Among 12 crystals of space group P4/mmm, which one has an elastic constant C11 of 234.40 GPa, within 10.00 GPa? To answer this, we calculate the elastic constant C11 with MACE-MPA-0 in MACE, one candidate after another. The table below gives the volume per atom of each candidate, taken from earlier calculations.

| candidate | volume per atom (Å³) |
|---|---|
| ZrTaSiC | 15.1 |
| TiNbO4 | 10.2 |
| Mg2TaPt3 | 16.0 |
| Al2Pt | 17.6 |
| SiSnSb2 | 24.1 |
| NaPbO2 | 14.1 |
| CeTiSO2 | 14.8 |
| Ba2HfTiO6 | 14.0 |
| CuGe3TeSe3 | 22.2 |
| CsSrI2Cl | 48.2 |
| TaAl | 16.7 |
| HfNbCN | 11.5 |

Among crystals of space group P4/mmm, a larger volume per atom mostly goes with a lower elastic constant C11. We use this to guide the search. The first candidate is ZrTaSiC. Its elastic constant C11 comes out as 325.53 GPa. Too high. We move to a larger volume per atom and select SiSnSb2, with 24.1 Å³. There the value is 69.06 GPa. A straight line through the two latest results suggests a volume per atom of about 18.3 Å³. Since Al2Pt lies nearest, at 17.6 Å³, it is calculated next. The value is 232.92 GPa. With this result the target is met. The search ends here.